Our aim is a band gap of 0.487 eV for In2AsP (P3m1), within 0.006 eV. The setting to vary is the biaxial strain in the (0001) plane, and each run is an r2SCAN calculation in VASP. Runs can be done at -1, 0, +1 and +2 %, but not at any setting in between or beyond.

At 0 %, the first result is 0.530 eV. That is too high, and one run does not show which way to go, so a second run is made at −1 %. It gives 0.554 eV. Drawing a straight line through the last two points puts the target near +1.8 %, so we run at +2 %, the closest setting available, and get 0.436 eV. A linear estimate from the last two runs points to about +0.7 %. We use +1 %, the nearest setting we can run, and obtain 0.490 eV. That falls close enough to 0.487 eV, and the search is done.